Question: at which biaxial strain in the (0001) plane does the density of HgSe (P3_221) reach 8.88 g/cm³, within 0.01 g/cm³? Calculations with PBE+D3(BJ) in VASP answer it. Runs are possible only at -1, -0.5, 0, +0.5 and +1 %.

We start at 0 % and get 8.96 g/cm³.

The current result is too high. It is known that stretching a crystal usually lowers its density. This points to +1 %, which gives 8.85 g/cm³.

By a straight line through the two latest runs, the target falls at about +0.73 %. The closest setting, +0.5 %, yields 8.90 g/cm³.

The search ends without a match. The target of 8.88 g/cm³ lies between the results for +0.5 % and +1 %, two neighbouring settings, yet both miss by more than the tolerance. +0.5 % comes closest and gives 8.90 g/cm³. Linear interpolation puts the target at about +0.70 %.

The following table gives every run, in the order it was made.

| strain (%) | density (g/cm³) |
|---|---|
| 0 | 8.96 |
| 1 | 8.85 |
| 0.5 | 8.90 |